## Target density of states near the Fermi level among crystals of the WC type that contain phosphorus

Using PBEsol in VASP 6.6.1, I calculate the density of states near the Fermi level of 8 crystals of the WC type that contain phosphorus one at a time until one gives 0.470 states/eV per atom within 0.007 states/eV per atom. The table gives the volume per atom of each candidate, taken from earlier calculations.

| candidate | volume per atom (Å³) |
|---|---|
| WP | 14.281 |
| InP | 21.053 |
| BP | 10.192 |
| SnP | 21.110 |
| MoP | 14.143 |
| AlP | 16.441 |
| BiP | 24.149 |
| TaP | 15.498 |

Earlier results for crystals of the WC type that contain phosphorus show that those with a larger volume per atom mostly have a higher density of states near the Fermi level. I used this to choose among the candidates. WP comes first, and its density of states near the Fermi level is 0.379 states/eV per atom. That is too low, so I take a crystal with a larger volume per atom next: AlP, with 16.441 Å³. It gives 0.307 states/eV per atom. Contrary to the rule of thumb, AlP took the value further from the target. The volume per atom clearly does not decide everything, and I go on. To bring the value up, I pick BiP, with a larger volume per atom (24.149 Å³), and get 0.475 states/eV per atom. This crystal meets the target of 0.470 states/eV per atom, which ends the search.